### Target formation energy search in crystals of space group Pa-3

Which of 10 crystals of space group Pa-3 has a formation energy of −0.2506 eV/atom, within 0.0200 eV/atom? The formation energy is calculated with PET-OMat-S in UPET 0.3.1, one candidate at a time. Listed below is the volume per atom for each candidate, taken from earlier calculations.

| candidate | volume per atom (Å³) |
|---|---|
| GaP | 19.2 |
| FeS2 | 13.0 |
| SiN2 | 7.5 |
| AlSb | 27.5 |
| ReTe2 | 23.5 |
| GaSb | 27.4 |
| CoSe2 | 16.8 |
| RuTe2 | 22.4 |
| InSb | 33.0 |
| FeTe2 | 20.7 |

Among crystals of space group Pa-3, earlier results show that a larger volume per atom mostly goes with a higher formation energy, and the choice follows this.

With CoSe2 as the starting point, the result is −0.2791 eV/atom.

Too low. Turning to a larger volume per atom, the next candidate is GaP (19.2 Å³), which gives −0.2537 eV/atom.

The search ends here, after two runs: this crystal meets the target, −0.2506 eV/atom.